We searched 10 crystals of space group F-43m for one with a maximum zone-centre phonon frequency without LO shift of 998.09 cm⁻¹, to within 30.00 cm⁻¹. Candidates were calculated one after the other with PET-OMAD-S in UPET. The table below lists the mean atomic mass of each candidate, which is already known.

| candidate | mean atomic mass (u) |
|---|---|
| CsKNaYCl6 | 50 |
| Be5Co | 17 |
| HfAlIrRu | 125 |
| LiPtRhBi | 128 |
| K2GaBO4 | 28 |
| ZrTiIr4 | 151 |
| GaIn4CuS8 | 61 |
| TaV4Mo | 80 |
| Ag2HgSn | 134 |
| LiGaAgPt | 95 |

The choice is guided by earlier results for crystals of space group F-43m: those with a higher mean atomic mass mostly have a lower maximum zone-centre phonon frequency without LO shift.

Starting with GaIn4CuS8, we obtain a maximum zone-centre phonon frequency without LO shift of 365.11 cm⁻¹.

This is too low, so the next candidate should have a lower mean atomic mass. We chose Be5Co, with a mean atomic mass of 17 u, which gives 1003.71 cm⁻¹.

The search is complete: this is the crystal being looked for.